To find the share of Cu replaced by Ag that gives TaCu3Te2S2 (Cmm2) a lattice parameter b of 8.8026 Å within 0.0500 Å, I ran PET-OMat-S calculations in UPET. The available settings for runs are 0, 33.3, 66.7 and 100 %, and no others.

Run one, at 100 %: 9.3022 Å.

With the first run at the limit of the range giving a value that was too high, every remaining setting lies on one side of it. Next in line was 66.7 %, which gave 9.2089 Å.

Right direction, too short a step. Going further, to 33.3 %, gives 8.7867 Å.

The result is within the tolerance. The search is finished after three runs.